### Volume per atom of Ge2SnAs (Pmm2) as a function of pressure

The search determines the pressure at which the volume per atom of Ge2SnAs (Pmm2) reaches 20.26 Å³ to within 0.09 Å³, using PBEsol calculations in GPAW 26.7.0. Results are available solely for 0, 2, 4 and 8 GPa.

At 0 GPa the result is 20.83 Å³.

It is known that pressure lowers the volume per atom. As the value obtained so far is too high, 2 GPa is chosen next and yields 20.30 Å³.

The target of 20.26 Å³ is thus met within the tolerance.